**Which of the crystals of space group P6_3mc has the wanted longitudinal speed of sound**

Goal: a longitudinal speed of sound of 7.787 km/s, to within 0.200 km/s. The candidates are 10 crystals of space group P6_3mc. PET-OMAD-S calculations in UPET 0.3.1 are run for one at a time.

We start from earlier calculations. They give the following volume per atom for the candidates.

\begin{tabular}{lr}
\hline
candidate & volume per atom (Å³) \\
\hline
HgS & 25.3 \\
CdHgS2 & 25.0 \\
CdS & 24.7 \\
NbSiC2 & 12.2 \\
NbGaC2 & 13.3 \\
KGeSb & 31.2 \\
ZnS & 19.2 \\
LaCdGe & 25.1 \\
ZrSiC2 & 13.2 \\
KSnBi & 37.6 \\
\hline
\end{tabular}

For crystals of space group P6_3mc, earlier results help. When the volume per atom is larger, the longitudinal speed of sound is mostly lower. The choice follows this trend. The search begins with KSnBi. It gives 2.524 km/s. That is too low. So a crystal with a smaller volume per atom comes next: NbGaC2, whose volume per atom is 13.3 Å³. It gives 6.378 km/s. Too low. We move to a smaller volume per atom and pick NbSiC2 (12.2 Å³). The result is 7.741 km/s. It meets the tolerance. This crystal is the answer, found after three runs.